## Which pressure gives Al2FeRu (P4/mmm) the wanted lattice parameter c

The task is to find the pressure at which Al2FeRu (P4/mmm) has a lattice parameter c of 5.8626 Å, to within 0.0030 Å. The calculations use PBE in GPAW. Only the settings 0, 2, 4 and 6 GPa are available for runs.

A first run at 6 GPa returns 5.8284 Å. The value so far is too low. Since pressure usually shortens the lattice parameters, the next run uses 4 GPa. It gives 5.8457 Å.

From the last two runs, a linear estimate gives roughly 2.0 GPa. The nearest setting is 2 GPa, with a result of 5.8636 Å. This falls within the tolerance. The search is complete after three runs.